Picking out one of the crystals of space group R3m by its effective hole mass

Here we have 11 crystals of space group R3m, and we want the one whose effective hole mass is 0.752 mₑ, within 0.100 mₑ. We'll compute effective hole mass candidate by candidate with r2SCAN in VASP.

For each candidate, the band gap is already known from earlier calculations, as shown in the table.

```
candidate    band gap (eV)
ZnAlSbTe             1.613
Al3Ga2Sb4P           0.371
Sc4ZnAs4S            1.558
AlIn4P5              1.390
KClO3                5.587
Al2Ga2Sb3As          0.664
Cs2HfI3Br3           2.781
Ba3AsPO8             5.199
B5SbAs2P2            0.576
NbInCS               0.766
Zn2Cd3Se5            1.115
```

Earlier results for crystals of space group R3m show that those with a larger band gap mostly have a larger effective hole mass. We can use that to guide the choice. We begin with Al2Ga2Sb3As and get an effective hole mass of 0.135 mₑ. This is too low. A crystal with a larger band gap is next. This is ZnAlSbTe, with a band gap of 1.613 eV. It gives 0.216 mₑ. Too low. Next is Cs2HfI3Br3, whose band gap is larger at 2.781 eV, and it gives 0.820 mₑ. This one meets the target of 0.752 mₑ within the tolerance, which makes it the crystal we were after.